Using PBE calculations in FLEUR MaX-R8.1, one crystal at a time, we look among 14 crystals of space group P4/mmm that contain carbon for a Fermi velocity of 7.5 ×10⁵ m/s, within 0.2 ×10⁵ m/s. We start from structures that had already been relaxed with PBEsol. The table below gives the mean atomic mass of each candidate, which is known in advance.

```
candidate  mean atomic mass (u)
HfNbCN                     74.4
TaVC2                      64.0
ZrVC2                      41.5
TiNbCN                     41.7
NbWC2                      75.2
HfNbC2                     73.9
ZrAlC2                     35.6
ZrNbC2                     52.0
ZrHfCN                     73.9
ZrTaC2                     74.0
ZrWC2                      74.8
TaWCN                      97.7
TaNbC2                     74.5
TiTaC2                     63.2
```

For crystals of space group P4/mmm that contain carbon, earlier results indicate that mean atomic mass and Fermi velocity mostly rise together: those with a higher mean atomic mass tend to have a higher Fermi velocity. We let this steer the search.

For HfNbC2, our first candidate, the result is 7.0 ×10⁵ m/s.

The value lies below the target, so the next candidate should have a higher mean atomic mass. We take NbWC2, with 75.2 u, and obtain 8.1 ×10⁵ m/s.

This is too high, so we turn to a crystal with a lower mean atomic mass: ZrTaC2, whose mean atomic mass is 74.0 u. It gives 7.5 ×10⁵ m/s.

This crystal is therefore the one we were looking for.